The aim is to establish the pressure for which the lattice parameter b of HfTiO4 (Pmmn) lies within 0.002 Å of 3.477 Å. To this end, runs at several settings were made with PBEsol in VASP. It should be understood that results can be obtained solely at 0, 2, 4 and 8 GPa.

The first run, at 8 GPa, gives 3.450 Å.
At this stage the result is too low. It is known that pressure usually shortens the lattice parameters, and the search therefore moves to 2 GPa, where the value is 3.476 Å.
This result agrees with the target of 3.477 Å within the tolerance, and the search ends after two runs.